Which of 10 crystals that contain chlorine has a band gap of 4.3 eV, within 0.2 eV? The band gap is calculated with WC in GPAW, one candidate at a time. Each candidate's mean atomic mass is known beforehand:

\begin{tabular}{lrr}
\hline
candidate & structure & mean atomic mass (u) \\
\hline
CdCl2 & rutile & 61.10 \\
Cu2ICl & P-4m2 & 72.36 \\
MgCl2 & rutile & 31.74 \\
K2SnCl6 & Fm-3m & 45.51 \\
Cd2AsCl & R3m & 83.80 \\
CaCl2 & Pnnm & 36.99 \\
Sc3C2Cl & P-3m1 & 32.39 \\
LiCl & rock salt & 21.20 \\
CaCl2 & fluorite & 36.99 \\
Rb2PdCl6 & Fm-3m & 54.45 \\
\hline
\end{tabular}

For crystals that contain chlorine, earlier results suggest that mean atomic mass and band gap move in opposite directions: a higher mean atomic mass usually means a smaller band gap. This is how the candidates are chosen.

First calculated: Sc3C2Cl, giving 0.4 eV. Too low, so a lower mean atomic mass is wanted next. LiCl (rock salt), with 21.20 u, gives 6.3 eV. Through the last two results a straight line suggests a mean atomic mass near 24.99 u. MgCl2, at 31.74 u, is the nearest of the remaining candidates and gives 4.6 eV. The runs are finished, with no crystal reaching the target. The search rule and the results collected so far suggest a mean atomic mass between 31.74 u and 32.39 u. Among the candidates not yet tried, none falls between these two values. The best result came from MgCl2, at 4.6 eV.